### Which biaxial strain in the (0001) plane brings Na3TaNb2O9 (P-3m1) to the desired band gap

The task was to determine the biaxial strain in the (0001) plane that brings the band gap of Na3TaNb2O9 (P-3m1) to 3.675 eV within 0.010 eV. I used HSE06@PBE in GPAW 26.7.0 for this. All structures had first been relaxed with PBE, and the calculations were made on those. Please keep in mind that the runs are restricted to 0, +1, +2 and +3 %.

The first run, at +1 %, gave 3.608 eV.
Since the value was too low and the direction was not yet known, I made a second run at +3 %, obtaining 3.449 eV.
The last two runs, joined by a straight line, suggest about +0.2 %. At 0 %, the nearest setting available, the result was 3.670 eV.
As this is within the tolerance, no further runs were needed. The search took three runs in total.